We seek, among 15 sheets that contain selenium, one whose electron affinity is 5.47 eV within 0.07 eV, calculating the electron affinity of one candidate at a time with LDA in CP2K.

Band gap of the candidates, from earlier calculations:

```
candidate	form	band gap (eV)
MnBi2Te2Se2	2 layers	0.492
AlGa2Se2S	single layer	2.210
Ga3Se2S	single layer	2.202
Bi2Se3	3 layers	0.320
BiAs3Te4Se2	single layer	0.671
Bi2Te2Se	2 layers	0.489
Bi3SbTe4Se2	single layer	0.750
InSbTe2Se	single layer	0.483
BiSb3Te4Se2	single layer	0.667
Bi4Se5S	single layer	0.797
GeSn3TeSe4S3	single layer	0.279
Sc2TeSeS	single layer	0.886
SbAsTe2Se	single layer	0.338
InSe	parallel, Se over Se	1.202
Mo2Te3Se	2 layers	0.754
```

Among sheets that contain selenium, a larger band gap has mostly gone with a smaller electron affinity in earlier results. The choice of candidate follows this trend.

The first candidate is AlGa2Se2S. Its electron affinity: 3.79 eV. Too low. Next candidate, smaller in band gap: InSbTe2Se (0.483 eV), with 5.04 eV. Since the last result is too low, the next candidate has a smaller band gap: Bi2Se3, at 0.320 eV, giving 5.29 eV. Below the target, so the choice moves to a smaller band gap. GeSn3TeSe4S3 (0.279 eV) gives 5.69 eV. No crystal found. The band gap sought lies between 0.279 eV and 0.320 eV, as follows from the results so far and the rule guiding the search. None of the remaining untried candidates has a band gap there. Closest value: 5.29 eV, for Bi2Se3.